# Finding the biaxial strain in the (001) plane at which HfTiO4 (Cmmm) reaches a target band gap

Here the biaxial strain in the (001) plane is varied until the band gap of HfTiO4 (Cmmm) comes to 2.132 eV, allowing 0.005 eV either way. Each run is a PBEsol calculation in Quantum ESPRESSO. Of all the settings one might want, only -1.6, -0.8, 0, +0.8 and +1.6 % can actually be computed.

The first calculation is at 0 % and yields 2.154 eV.

Too high so far. To see which way the value moves, a second run at -1.6 % is needed, and it gives 2.223 eV.

The linear estimate from the last two runs is about +0.51 %. The nearest setting I can use is +0.8 %, and it gives 2.131 eV.

That counts as a match for the target, and the search is finished after three runs.

Below is a summary of the runs discussed so far, listed in the order they were done.

| strain (%) | band gap (eV) |
|---|---|
| 0 | 2.154 |
| -1.6 | 2.223 |
| 0.8 | 2.131 |